The question here is which of 16 point defects in crystals that contain indium has a gap between filled and empty levels of 1.79 eV to within 0.10 eV. We calculate the gap between filled and empty levels candidate by candidate with HSE06, using VASP 6.6.1. The distance to the site's neighbours of each candidate is known from earlier calculations and is listed below.

<table>
<tr><th>candidate</th><th>crystal structure</th><th>defect</th><th>mean distance to neighbours (Å)</th></tr>
<tr><td>InCuSe2</td><td>I-42d</td><td>Pd-doped, cell of 32 atoms</td><td>2.48</td></tr>
<tr><td>InCuO2</td><td>R-3m</td><td>12.5% S</td><td>2.13</td></tr>
<tr><td>InCuTe2</td><td>I-42d</td><td>5% Bi</td><td>2.75</td></tr>
<tr><td>In2O3</td><td>R-3c</td><td>25% Au</td><td>2.21</td></tr>
<tr><td>InSb</td><td>zinc blende</td><td>Y-doped, cell of 32 atoms</td><td>2.97</td></tr>
<tr><td>InAgO2</td><td>R-3m</td><td>Hg-doped, cell of 28 atoms</td><td>2.35</td></tr>
<tr><td>TaInO4</td><td>P2/c</td><td>Zn-doped, cell of 24 atoms</td><td>2.13</td></tr>
<tr><td>Ga2In3P5</td><td>I-4m2</td><td>10% Te</td><td>2.78</td></tr>
<tr><td>AgInTe2</td><td>P-4m2</td><td>Ga-doped, cell of 32 atoms</td><td>2.66</td></tr>
<tr><td>InGaZnO4</td><td>R3m</td><td>Sb-doped, cell of 28 atoms</td><td>2.27</td></tr>
<tr><td>InAs</td><td>zinc blende</td><td>Te-doped, cell of 32 atoms</td><td>2.82</td></tr>
<tr><td>InAgSe2</td><td>I-42d</td><td>S-doped, cell of 40 atoms</td><td>2.53</td></tr>
<tr><td>Sc2GaIn2N5</td><td>R3m</td><td>6.67% C</td><td>2.28</td></tr>
<tr><td>CuInS2</td><td>I-42d</td><td>25% Ga</td><td>2.31</td></tr>
<tr><td>GaInO3</td><td>P6_3/mmc</td><td>25% Al</td><td>1.89</td></tr>
<tr><td>In2Ge2O7</td><td>C2/m</td><td>25% Si</td><td>1.64</td></tr>
</table>

We are guided by earlier results for point defects in crystals that contain indium, in which a larger distance to the site's neighbours mostly came with a smaller gap between filled and empty levels.

1. The first candidate is In2Ge2O7 with 25% Si, with a gap between filled and empty levels of 4.08 eV.
2. To bring the result down, we pick a crystal with a larger distance to the site's neighbours, namely Sc2GaIn2N5 with 6.67% C (2.28 Å), and obtain 0.00 eV.
3. Drawing a straight line through the last two points, we expect the target at a distance to the site's neighbours of roughly 2.00 Å. GaInO3 with 25% Al, at 1.89 Å, is the nearest of those remaining and gives 3.32 eV.
4. Being above the target, this calls for a candidate with a larger distance to the site's neighbours. In2O3 with 25% Au, at 2.21 Å, gives 1.59 eV.
5. The result falls short of the target, which points to a smaller distance to the site's neighbours. We therefore take InCuO2 with 12.5% S (2.13 Å) and obtain 1.75 eV.

That result lies within the tolerance, which makes this crystal the one sought. The search took five runs in total.